The question: at which biaxial strain in the (001) plane does the mean nearest-neighbour distance of CaZnO2 (Pmmn) reach 2.1554 Å, within 0.0010 Å? Calculations with PBEsol in VASP answer it. Only the settings -2.4, -1.2, 0, +1.2 and +2.4 % are open to us.

At 0 %, the first run yields 2.1672 Å.

At this point the value is too high. A known fact helps here: stretching a crystal usually moves its atoms apart. It points the search toward −2.4 %. The value for −2.4 % is 2.1547 Å. This falls within the tolerance. No further runs are needed.